At which pressure does the band gap of HfSnO4 (P-4m2) come to 2.344 eV, within 0.010 eV? The question was answered with MS2 calculations carried out in GPAW 26.7.0. Runs are available at 0, 3, 6, 9 and 12 GPa and at no other settings, which means the setting in question can only be one of these.

At 12 GPa, the first value obtained is 2.417 eV. With the first run placed at an extreme setting and its result too high, the remaining choices all lay on one side of it. The search therefore continued with 6 GPa, and the result there was 2.320 eV. The target now lies between the results at 6 GPa and 12 GPa, so the next run is made at 9 GPa, between the two, and gives 2.370 eV. The settings 6 GPa and 9 GPa sit next to each other and their results enclose 2.344 eV, but both fall outside the tolerance. Of the two, 6 GPa comes closest, at 2.320 eV. A straight line drawn between the results meets the target at roughly 7.4 GPa.